Finding the strain along [100] under uniaxial stress that gives KMoS2 (P-1) a chosen minimum direct gap

The strain along [100] under uniaxial stress is varied for KMoS2 (P-1). The aim is a minimum direct gap of 0.876 eV, with a tolerance of 0.005 eV. SIESTA 5.4.2 computes each run with PBE. The search is limited to the settings -2, -1, 0, +1 and +2 %.

First run: at 0 %, the value is 0.853 eV. Too low. A single run cannot show the direction. The next run is at +1 %. It yields 0.823 eV. The linear estimate from the last two runs is about -0.8 %. We run the nearest setting, -1 %. The result is 0.877 eV. The result is close enough to 0.876 eV. No further run is needed.